# Ti4ZnPbC2 (P-6m2): finding the strain along [11-20] under uniaxial stress that gives the wanted density

Target: a density of 6.856 g/cm³ for Ti4ZnPbC2 (P-6m2), within 0.006 g/cm³. To get there, the strain along [11-20] under uniaxial stress is changed and each run is calculated in VASP with PBE. Calculations are limited to -3, -2, -1 and 0 %.

First run at 0 %: 6.817 g/cm³. Stretching a crystal usually lowers its density. With the value too low, that points to −1 % as the next setting. Result: 6.856 g/cm³. Close enough to 6.856 g/cm³. Stopped after two runs.